The aim is to establish the biaxial strain in the (10-10) plane for which the volume per atom of InAgAu2Sn (P3m1) lies within 0.020 Å³ of 22.531 Å³. To this end, runs at several settings were made with PBE in GPAW 26.7.0. The available settings are restricted to -2.4, -1.2, 0, +1.2 and +2.4 %, and no intermediate values can be computed.

A first calculation at 0 % yields 22.585 Å³.

The next run uses −1.2 % and gives 22.533 Å³. This setting was chosen because the value so far was too high, and stretching a crystal usually gives it more volume.

It agrees with the target of 22.531 Å³ within the tolerance, which concludes the search.